Selection of a crystal with a given maximum gap near the Fermi level from point defects in crystals that contain magnesium

A maximum gap near the Fermi level of 1.485 eV, to within 0.100 eV, is sought among 12 point defects in crystals that contain magnesium. One candidate at a time is calculated with PBEsol in VASP. In the following table, the distance to the site's neighbours known from earlier calculations is shown for each candidate.

```
candidate    crystal structure                                                             defect  mean distance to neighbours (Å)
KMgSb                   P6_3mc                                         Te-doped, cell of 24 atoms                           2.8782
Mg2C3                     Pnnm                                                            8.33% O                           1.9605
Mg3CdF8                   Cmcm                                         In-doped, cell of 24 atoms                           2.1917
Mg4AsBr3Cl2              P-62m                                         Te-doped, cell of 30 atoms                           2.8117
K2Mg2SbAs                 C2/c                                         Se-doped, cell of 24 atoms                           2.7704
MgSiN2                    R-3m                                         Au-doped, cell of 28 atoms                           2.2701
Mg7ZnO8                   P2/m                                          F-doped, cell of 32 atoms                           2.2230
MgIn2S4               I4_1/amd                                         Se-doped, cell of 28 atoms                           2.6663
MgZnAl4O8                F-43m                                                            12.5% N                           1.9551
MgH2                    rutile                                         In-doped, cell of 48 atoms                           2.0265
Na2MgZnAs2               P-4m2  Ag-doped, −2% biaxial strain in the (001) plane, cell of 24 atoms                           2.7947
MgZn2CdS4                 P3m1                                         Al-doped, cell of 32 atoms                           2.2906
```

In earlier results for point defects in crystals that contain magnesium, the distance to the site's neighbours and the maximum gap near the Fermi level mostly change in opposite directions: a larger distance to the site's neighbours is accompanied by a smaller maximum gap near the Fermi level. The choice of candidates follows this trend.

For In-doped Mg3CdF8, the first candidate, a maximum gap near the Fermi level of 3.830 eV is calculated.

Too high a value calls for a larger distance to the site's neighbours, and Te-doped Mg4AsBr3Cl2, with 2.8117 Å, is calculated next, yielding 1.372 eV.

A straight line through the last two results puts the target at a distance to the site's neighbours of about 2.7832 Å. Of the candidates left, Ag-doped Na2MgZnAs2 comes nearest, at 2.7947 Å. It gives 0.389 eV.

The result for Ag-doped Na2MgZnAs2 moved away from the target, contrary to the rule of thumb, so the distance to the site's neighbours is evidently not the only factor. The search is continued. As the value lies below the target, Al-doped MgZn2CdS4 is selected, having a smaller distance to the site's neighbours of 2.2906 Å. It gives 1.916 eV.

The value exceeds the target. Next, Se-doped MgIn2S4 is chosen for its larger distance to the site's neighbours (2.6663 Å), and 1.548 eV is obtained.

The crystal looked for is thus identified, its result matching the target of 1.485 eV.